In this part I wanted to find out at which pressure the minimum direct gap of FeF2 (rutile) reaches 3.503 eV, within 0.010 eV. To answer this I ran calculations with PBE+U in the unnamed plane-wave code. Only 0, 5, 10 and 15 GPa could be used as settings in my runs.

My first run, at 0 GPa, gave 3.309 eV. Since I had started at one end of the range and the result was too low, I could only move in one direction. I chose 10 GPa next, and it gave 3.443 eV.

From a linear estimate based on the last two runs, the target should be at about 14.5 GPa. I ran the closest available setting, 15 GPa, and got 3.508 eV. Because this result is within the tolerance of the target, I did not need any further runs.